Tuning the volume per atom of BN (zinc blende) by share of N replaced by As

Goal: find the share of N replaced by As at which BN (zinc blende) has a volume per atom of 13.82 Å³, within 0.40 Å³. We use HSE06 calculations in the unnamed plane-wave code. Values are available at 0, 25, 50, 75 and 100 %. Other settings have no entries.

The search begins at 0 %, with a result of 5.81 Å³.

The first result, from an end setting, was too low. Settings on one side are all that is left. We try 50 % next. The result is 9.41 Å³.

The direction is right, but the step was too small. A run at 75 % gives 11.37 Å³.

The last step helped, but not enough. Next is 100 %. It gives 13.58 Å³.

This is within the tolerance. The search ends here.